The aim is to identify which of 11 crystals of space group Pmn2_1 that contain boron has a formation energy of -0.172 eV/atom within 0.020 eV/atom. Candidates are calculated one after another with PBEsol in VASP. Values of volume per atom from earlier calculations are given for each candidate in the following table.

| candidate | volume per atom (Å³) |
|---|---|
| NiAuB | 11.7 |
| HgGeB2C | 14.5 |
| GaBAsN | 12.6 |
| Mn2GeB | 10.8 |
| CrCoB2 | 7.9 |
| AlBN2 | 8.0 |
| CoPtB2 | 9.3 |
| CoNiB2 | 7.7 |
| InBN2 | 9.8 |
| NiPdB2 | 9.1 |
| FeCoB2 | 7.6 |

Earlier results for crystals of space group Pmn2_1 that contain boron show that those with a larger volume per atom mostly have a higher formation energy. This is used to guide the choice of candidates. A first calculation is made for CrCoB2, yielding -0.452 eV/atom. The last result falls short of the target. A candidate with a larger volume per atom is therefore calculated: CoPtB2 (9.3 Å³), which yields -0.222 eV/atom. From the last two results, a linear estimate points to a volume per atom of roughly 9.6 Å³. Among those left, InBN2 is closest with 9.8 Å³. It returns -0.166 eV/atom. This is within the tolerance around the target of -0.172 eV/atom, so this crystal is the one sought. The search is ended after three runs.